Calculations with SevenNet-l3i5+D3(BJ) in SevenNet 0.13.0 determine at which biaxial strain in the (0001) plane the density of InSe (P6_3/mmc) comes to 5.46 g/cm³ within 0.01 g/cm³. The available settings are limited to -2, -1, 0, +1 and +2 %.

The first run, at 0 %, gives 5.38 g/cm³. We know that stretching a crystal usually lowers its density. As the present value is too low, the search continues with -2 % and obtains 5.53 g/cm³.

A linear estimate from the last two runs places the target near -1.1 %. We run the closest available setting, -1 %, and obtain 5.46 g/cm³. The search therefore ends after three runs, since the result falls within the tolerance.